# Finding a target Debye temperature in crystals of three elements

The task is to find, among 14 crystals of three elements, a crystal with a Debye temperature of 308.56 K, give or take 20.00 K. We compute the candidates one by one with PET-OMat-S in UPET.

The table lists the mean nearest-neighbour distance of each candidate from earlier calculations.

\begin{tabular}{lr}
\hline
candidate & mean nearest-neighbour distance (Å) \\
\hline
Zn5Se2S3 (I-4m2) & 2.401 \\
MgSn3O4 (Amm2) & 2.114 \\
TaNbO5 (Cm) & 1.897 \\
W2SO9 (Cmmm) & 1.789 \\
MgZn3Se4 (Pm-3m) & 2.705 \\
HfGaAu (half-Heusler) & 2.713 \\
Ti5CN4 (Immm) & 2.126 \\
Hf4CN (Cmmm) & 2.258 \\
VNiSi (half-Heusler) & 2.368 \\
NaAgSe (P4/nmm) & 2.877 \\
AlNi2Sb (Pmm2) & 2.467 \\
ZrTa4N5 (P-6m2) & 2.233 \\
TaSN (P4/nmm) & 2.290 \\
PtSn3Se8 (R-3m) & 2.628 \\
\hline
\end{tabular}

Earlier results show a trend for crystals of three elements. A larger mean nearest-neighbour distance usually comes with a lower Debye temperature. We choose candidates with this in mind.

1. First candidate: VNiSi, with 501.16 K.
2. Since the result is too high, the next candidate has a larger mean nearest-neighbour distance: MgZn3Se4, at 2.705 Å, giving 314.07 K.

The result meets the target of 308.56 K, so this is our crystal.